Share of Si replaced by Al as a control parameter for the lattice parameter b of Si5GeSn2 (Cm)

The lattice parameter b of Si5GeSn2 (Cm) was calculated with VASP at the PBEsol level for several values of the share of Si replaced by Al, until a value of 8.27 Å was reached within 0.01 Å. Only the settings 0, 5, 10 and 20 % could be sampled in the calculations.

A first run at 5 % gave 8.14 Å.

As the result fell short of the target and one run does not indicate the direction, a second calculation was performed at 20 %, yielding 8.27 Å.

This is within the tolerance, and the search was therefore ended.